Target for Si2Sn (Cm): a lattice parameter b of 4.114 Å, within 0.004 Å. I change the share of Si replaced by Ge and calculate each setting with PBEsol in GPAW 26.7.0. I can only run the calculations at 0, 12.5, 62.5, 75 and 100 %.

Run 1 at 0 %: 4.101 Å. My starting point was already at the end of the range, and the result there was too low. That leaves only one direction to go, so the next run was 12.5 %, which gave 4.112 Å. Good enough: the result is within tolerance, and I made two runs in total.